Which of 9 crystals that contain sulfur has a band gap of 2.199 eV, within 0.080 eV? This is answered by calculating the band gap of one candidate at a time, with SG4 in VASP. The search uses the mean atomic mass of each candidate, already known and given in this table.

| candidate | structure | mean atomic mass (u) |
|---|---|---|
| MgCdSeS | Pmm2 | 61.9 |
| InS | rock salt | 73.4 |
| In2SeS | P4/mmm | 85.2 |
| In2SeS | P4/nmm | 85.2 |
| ZnCdSeS | Pmm2 | 72.2 |
| ZnS | wurtzite | 48.7 |
| In3CuSb2S2 | P-4m2 | 89.5 |
| AlCuSeS | I2_12_12_1 | 50.4 |
| Ga2TeS2 | I4_1md | 66.2 |

Within crystals that contain sulfur, previous results show an opposite trend between the two properties: as the mean atomic mass increases, the band gap mostly decreases. The next candidate is chosen with this in mind.

The search starts with AlCuSeS, whose band gap turns out to be 1.318 eV. That is below the target. The next candidate therefore has a lower mean atomic mass: ZnS, at 48.7 u, which gives 2.212 eV. The search stops here, since this crystal is the one that was looked for.